The goal is to find the biaxial strain in the (100) plane at which the minimum direct gap of Ga3As2P (Pmm2) comes to 0.50 eV, give or take 0.03 eV. The tool for this is PBEsol+D3(BJ), run in SIESTA 5.4.2. The atomic positions and cells come from an earlier relaxation with PBEsol. The calculations could be run only at 0, +1, +2 and +3 %.

The first run, at 0 %, gives 0.89 eV. Starting at one end of the range gave a value above the target. The search can now only go in one direction. It continues with +2 %. The result there is 0.49 eV. That is within the tolerance, so the search ends here.